Question: which of 12 phosphorus-doped crystals that contain sulfur has a substitution energy of 1.580 eV, within 0.050 eV? We calculate the substitution energy with MACE-MPA-0 in MACE, one candidate at a time.

Known changes in volume per atom of the candidates, from earlier calculations:

| candidate | crystal structure | defect | change in volume (%) |
|---|---|---|---|
| MnS | R-3m | P-doped, cell of 28 atoms | -1.14 |
| Pb4SeS3 | R-3m | P-doped, cell of 32 atoms | -0.12 |
| CdS | wurtzite | P-doped, +0.75% biaxial strain in the (0001) plane, cell of 36 atoms | 0.21 |
| Ga2Ag2Te3S | C2 | P-doped, cell of 32 atoms | -2.21 |
| RbYSO | Pmm2 | P-doped, cell of 32 atoms | 0.46 |
| Zn6SeS5 | P3m1 | P-doped, cell of 48 atoms | 0.38 |
| PtS | P4_2/mmc | P-doped, +1.5% biaxial strain in the (001) plane, cell of 32 atoms | 0.20 |
| Pd2Te2SeS | Pm | P-doped, cell of 24 atoms | -1.25 |
| ZrSn3S8 | R-3m | P-doped, cell of 24 atoms | 1.08 |
| Al2CdS4 | spinel | P-doped, cell of 28 atoms | 0.46 |
| Zn2Cd3Se2S3 | Cm | P-doped, cell of 30 atoms | 0.33 |
| CdHgS2 | R3m | P-doped, cell of 28 atoms | 0.16 |

The choice is guided by earlier results for phosphorus-doped crystals that contain sulfur, in which a larger change in volume per atom mostly meant a higher substitution energy.

1. We start with P-doped CdHgS2, which gives 1.267 eV.
2. The value falls short. A larger change in volume per atom should help, so P-doped RbYSO, at 0.46 %. It gives 2.614 eV.
3. Linear estimate from the last two results: a change in volume per atom of about 0.23 %. The closest remaining candidate is P-doped CdS (0.21 %). Result: 1.365 eV.
4. Too low, so we go to a larger change in volume per atom: P-doped Zn6SeS5 (0.38 %), which gives 1.552 eV.

That settles it. This crystal is the one looked for.